Finding the number of layers at which HfSe2 (CdI2 type) reaches a target electron affinity

We sought the number of layers at which the electron affinity of HfSe2 (CdI2 type) reaches 4.85 eV, within 0.01 eV, using HSE06 calculations in VASP. Structural relaxation had been carried out beforehand with PBE+D3(BJ). Within this study, runs can be made at 1, 2, 3 and 4 layers and at no other setting.

A first calculation at 4 layers results in 4.90 eV. 3 layers was tried next, because the first run, made at the end of the range of settings, gave a value that was too high and left candidates on one side only. It gave 4.89 eV. Moving further in the same direction, to 2 layers, yields 4.85 eV. Since this result is within the tolerance, no further runs were needed. In total, the search took three runs.